Which of 10 crystals that contain aluminium has a shear modulus of 58.4 GPa, within 4.0 GPa? We calculate the shear modulus for one candidate at a time, with r2SCAN in VASP.

Earlier calculations give the volume per atom of each candidate. The table lists them.

\begin{tabular}{lrr}
\hline
candidate & structure & volume per atom (Å³) \\
\hline
Al2CuPSe2 & I-4m2 & 21.202 \\
Mg2AlCuTe4 & I-42m & 30.476 \\
Al4SbAs3 & Pmm2 & 24.404 \\
AlP & zinc blende & 20.484 \\
NbAlFe2 & Heusler & 12.661 \\
GaAlP2 & P3m1 & 20.385 \\
AlGa2N3 & P3m1 & 11.097 \\
AlPd3 & Cu3Au type & 14.544 \\
Ca2NbAlO6 & Fm-3m & 11.276 \\
Al2CuAuSe4 & I-4 & 22.846 \\
\hline
\end{tabular}

For crystals that contain aluminium, earlier results point one way. When the volume per atom is larger, the shear modulus is mostly lower. That helps decide which candidate to try.

The search begins with NbAlFe2. The calculation gives 144.1 GPa. The result is above the target. We turn to a crystal with a larger volume per atom: Al4SbAs3, at 24.404 Å³. Its result is 41.4 GPa. A straight line through the last two results puts the target at a volume per atom of about 22.460 Å³. Of the crystals left, Al2CuAuSe4 comes closest, at 22.846 Å³. It gives 17.2 GPa. Against expectation, Al2CuAuSe4 moved the value away from the target. The volume per atom is only part of the story. We keep looking. To bring the value up, we need a smaller volume per atom. AlPd3 has 14.544 Å³ and gives 57.1 GPa. The result is within the tolerance of the target value. This crystal is the answer.